For NiCu2 (Immm), the mean nearest-neighbour distance depends on thickness of a film with (010) faces. The aim is a value of 2.461 Å, within 0.002 Å. The calculations are done with PBEsol in the unnamed plane-wave code. The settings at which a calculation may be performed are restricted to 3.5, 7, 10.6 and 14.1 Å.

The first run is at 7 Å. It gives 2.445 Å.

This is too low. One run does not show which way to go. So the second run is at 10.6 Å. It gives 2.458 Å.

Progress, but not enough. The next run goes further, to 14.1 Å. The result is 2.462 Å.

The target is 2.461 Å, and this is within the tolerance. We stop here.